**Finding the share of P replaced by Sb at which AlP (zinc blende) reaches a target density**

The task is to find the share of P replaced by Sb at which AlP (zinc blende) has a density of 4.22 g/cm³, to within 0.09 g/cm³. Calculations with PBEsol, performed in VASP 6.6.1, provide the answer. Each run must use one of the following settings: 0, 25, 50, 75 and 100 %.

The run at 50 % serves as a starting point and gives 3.49 g/cm³. Too low so far. To find out which way the value moves, we try 25 % and obtain 2.98 g/cm³. A linear estimate from the last two runs places the target near 86 %. We therefore run at 75 %, the closest setting available, and obtain 3.90 g/cm³. The last two runs suggest, by a linear estimate, a setting of about 92 %. The closest one available is 100 %, and it yields 4.21 g/cm³. This agrees with the target of 4.22 g/cm³ within the tolerance, which concludes the search after four runs.